At what biaxial strain in the (0001) plane does the density of AlFe2BiO6 (R3) reach 6.67 g/cm³, to within 0.01 g/cm³? This question is addressed here by calculations with PBE in Quantum ESPRESSO. The set of settings at which calculations were possible is limited to -2.4, -1.6, -0.8 and 0 %.

The first calculation, at 0 %, gives 6.53 g/cm³. The search has so far produced a value that is too low. As stretching a crystal usually lowers its density, the next run is made at -0.8 %, which returns 6.58 g/cm³. On a linear estimate from the last two points, the target should be reached at roughly -2.24 %. At -2.4 %, the nearest setting available, the calculation gives 6.68 g/cm³. This value meets the target of 6.67 g/cm³ within the tolerance, so no further runs are required.

The runs described above are collected in the following table, in the order in which they were carried out.

| strain (%) | density (g/cm³) |
|---|---|
| 0 | 6.53 |
| -0.8 | 6.58 |
| -2.4 | 6.68 |